Which biaxial strain in the (11-20) plane gives GeSn (R-3m) a volume per atom of 28.8 Å³, within 0.1 Å³? This is determined with PBEsol in VASP. The available settings are limited to -4.5, -3, -1.5 and 0 %.

The search starts at −1.5 %, with a result of 28.3 Å³.

The value so far is too low. Since stretching a crystal usually gives it more volume, the next run uses 0 %, which gives 28.8 Å³. This meets the target within the tolerance. The search ends after two runs.